Calculations with PET-MAD-S 1.6 in UPET determine the biaxial strain in the (110) plane at which the density of InP (zinc blende) comes to 4.826 g/cm³, within 0.009 g/cm³. Runs are available only at -2.25, -1.5, -0.75 and 0 %.

At 0 %, the first result is 4.708 g/cm³.

It is known that stretching a crystal usually lowers its density. The value so far being too low, -1.5 % was chosen next and gave 4.799 g/cm³.

By a straight line through the two latest values, the target lies at about -1.95 %. At -2.25 %, the nearest setting, the result is 4.845 g/cm³.

The search ends without a match. The target of 4.826 g/cm³ lies between the results for -2.25 % and -1.5 %, which are adjacent settings. Neither is within the tolerance. The nearer one is -2.25 %, with 4.845 g/cm³, and linear interpolation puts the target at about -1.94 %.